## Share of P replaced by As as a route to a target mean nearest-neighbour distance in AlIn5P6 (Pmm2)

At which share of P replaced by As does the mean nearest-neighbour distance of AlIn5P6 (Pmm2) reach 2.4922 Å, within 0.0040 Å? Calculations with r2SCAN in VASP answer this. The search is limited to the settings 0, 33.3, 66.7, 83.3 and 100 %, since runs are possible there and nowhere else.

The first run, at 100 %, gives 2.5789 Å.

An end setting was tried first, and the value it gave lies above the target. The remaining candidates are therefore all on one side. 66.7 % is next and yields 2.5362 Å.

A straight line through the last two runs reaches the target at about 32 %. The nearest available setting is 33.3 %, which gives 2.5053 Å.

The last step went the right way but not far enough. The next run, further on at 0 %, gives 2.4900 Å.

This result is close enough to the target, so no further run is needed.

Below is a summary of all the runs, kept in the order in which they were done.

\begin{tabular}{lr}
\hline
share replaced (\%) & mean nearest-neighbour distance (Å) \\
\hline
100 & 2.5789 \\
66.7 & 2.5362 \\
33.3 & 2.5053 \\
0 & 2.4900 \\
\hline
\end{tabular}